## Screening crystals that contain titanium for a target maximum zone-centre phonon frequency without LO shift

The question is which of 16 crystals that contain titanium reaches a maximum zone-centre phonon frequency without LO shift of 157.19 cm⁻¹, within 30.00 cm⁻¹. Candidates are calculated one after another using PBE in VASP. Volume per atom of each candidate, from earlier calculations:

```
candidate          volume per atom (Å³)
TiPt (CsCl type)                 16.049
HfTiN2 (P4/nmm)                  10.780
TiSiN2O (Cc)                     14.394
Ti4Si3Ge (P2/m)                  15.077
Ca2TiPbO6 (Fm-3m)                13.398
TiRh (CsCl type)                 15.029
SrTi2PbO6 (Pmm2)                 13.854
MgTiO3 (P4mm)                    12.940
BaTi2PbO6 (Pmm2)                 14.029
Ti2SiGe (Pmmm)                   15.456
CaTiO3 (Amm2)                    11.984
BaCaTi2O6 (Amm2)                 12.698
TiCrH (Amm2)                     10.109
TiCoPtMo (F-43m)                 14.210
Ti2N (rutile)                    12.417
Ti2CoCu (P4/mmm)                 13.896
```

For crystals that contain titanium, earlier calculations found a lower maximum zone-centre phonon frequency without LO shift mostly where the volume per atom is larger. The next candidate is picked on that basis. The first candidate is TiSiN2O. Its maximum zone-centre phonon frequency without LO shift comes out as 930.85 cm⁻¹. Since the value is too high, TiPt is tried next for its larger volume per atom of 16.049 Å³. It gives 137.78 cm⁻¹. This is the crystal sought, and the search ends.